Target: a density of 4.990 g/cm³, within 0.200 g/cm³. The candidates are 12 crystals that contain oxygen. We run MACE-MPA-0 calculations in MACE 0.3.16, one crystal after another.

The mean atomic mass is already known for every candidate. It is listed below.

```
candidate       structure  mean atomic mass (u)
Si3GeO8                P1                  23.7
Na2Ga2SiGe3O12         P1                  31.2
CaVO3                Cmcm                  27.8
CeO2             I4_1/amd                  57.4
PdO              P4_2/mmc                  61.2
MgHfO3             I4/mcm                  50.2
LuInO3             I4/mcm                  67.6
NbIn2SbO8              Cm                  47.7
Ca2In2O5             Ima2                  43.3
Ba2CaSn3O9         P4/mmm                  54.3
Mg3ZnO4              Cmmm                  25.3
Ba2TaBiO6          P4/mmm                  76.1
```

For crystals that contain oxygen, earlier results link mean atomic mass and density. A higher mean atomic mass usually means a higher density. The choice follows that link. Candidate 1 is MgHfO3. It gives 6.705 g/cm³. Above target. The next choice is Na2Ga2SiGe3O12, with a lower mean atomic mass of 31.2 u. Its result is 4.413 g/cm³. Since the value is too low, we look for a higher mean atomic mass. Ca2In2O5 has 43.3 u. It gives 4.889 g/cm³. This is the crystal the search was after. It took three runs to find it.